Calculations with PBEsol, carried out in the unnamed plane-wave code for one candidate after another, are used to find which of 11 crystals of three elements has a transverse speed of sound of 5.69 km/s within 0.10 km/s. As a guide, the known mean atomic mass of each candidate is collected in the table that follows.

```
candidate  structure  mean atomic mass (u)
Ti4C3N         Pm-3m                  30.2
SiGe2Sn3        P3m1                  88.2
Li9Sb2As        Immm                  31.7
In4Sb3P        P-43m                 106.9
TaNi2Si2      I4/mmm                  70.9
Li2HfF6        P-31m                  34.0
Ba3InO         Pm-3m                 108.6
Lu4SeS3        Pm-3m                 109.4
AlCuPt2       I4/mmm                 120.2
Sc2ZrN3        P-3m1                  37.2
VMoN2          P-6m2                  43.7
```

Within crystals of three elements, earlier results show the transverse speed of sound mostly falling as the mean atomic mass rises, so that a higher mean atomic mass points to a lower transverse speed of sound. This guides the selection. Calculated first, Ba3InO has a transverse speed of sound of 1.76 km/s. This is too low, so a crystal with a lower mean atomic mass comes next: Ti4C3N, with 30.2 u. It gives 6.35 km/s. A straight line through the last two results puts the target at a mean atomic mass of about 41.5 u. Of the crystals left, VMoN2 comes nearest, at 43.7 u, and gives 5.53 km/s. Fitting a straight line to the last two results gives about 41.1 u as the mean atomic mass for the target. With 37.2 u, Sc2ZrN3 is the nearest candidate left, and it comes out at 5.66 km/s. This meets the target: Sc2ZrN3 gives 5.66 km/s, after four runs in total.